Exercise: at which biaxial strain in the (001) plane does the minimum direct gap of MgGeN2 (Pna2_1) reach 2.766 eV, within 0.010 eV? We answer this with calculations using PBE+D3(BJ) in SIESTA 5.4.2. A calculation is possible at -3, -2, -1 and 0 %, but at no other setting.

We start at 0 %. The result is 2.625 eV.
The first run used a setting at one end of the range, and its value is too low. Only settings on one side remain. The next run uses −1 %. It gives 2.766 eV.
That is within the tolerance, and no further run is needed.